### Matching a wanted Young's modulus within a set of crystals of space group P-43m that contain selenium

Among 11 crystals of space group P-43m that contain selenium, one with a Young's modulus of 38.8 GPa, within 0.9 GPa, is sought. Calculations with PET-OMat-S in UPET 0.3.1 are run one candidate at a time. We start from known values of the formation energy. Earlier calculations give them for all candidates, as listed below.

| candidate | formation energy (eV/atom) |
|---|---|
| Mg3ZnSe4 | −1.107 |
| Cd4TeSe3 | −0.575 |
| Mg3Ag2Se4 | −0.808 |
| Zn4TeSe3 | −0.636 |
| Na7LiSe4 | −1.079 |
| Mg4TeSe3 | −1.144 |
| Na3SrYSe4 | −1.279 |
| ZnHg3Se4 | −0.312 |
| Cd3HgSe4 | −0.514 |
| Hg4TeSe3 | −0.180 |
| Na3CaYSe4 | −1.288 |

Earlier results for crystals of space group P-43m that contain selenium show a trend. Those with a higher formation energy mostly have a higher Young's modulus. We use this to guide the choice.

The search begins with Na3SrYSe4. Its Young's modulus is 24.2 GPa. Too low. A crystal with a higher formation energy is next. Mg3Ag2Se4 has −0.808 eV/atom and gives 32.3 GPa. Joining the last two results by a straight line points to a formation energy near −0.430 eV/atom. Cd3HgSe4 is nearest among those left, with −0.514 eV/atom, and gives 39.4 GPa. This crystal is the one we looked for. The search ends here.